Dependence of the density of Al3Cu3Ag2 (C2/m) on pressure

Calculations with PET-OMat-S in UPET 0.3.1 are used to find the pressure at which Al3Cu3Ag2 (C2/m) attains a density of 7.25 g/cm³, to within 0.02 g/cm³. Runs can be carried out at 0, 2, 4 and 6 GPa, and at no other setting.

The first run, at 0 GPa, gives 6.90 g/cm³.

Physical reasoning fixes the next step. The present value is too low, and pressure raises the density, so the search continues with 2 GPa, giving 7.03 g/cm³.

By a linear estimate through the last two points, the target lies at about 5.4 GPa. The next run therefore uses 6 GPa and gives 7.26 g/cm³.

This is within the tolerance, and the search ends after three runs.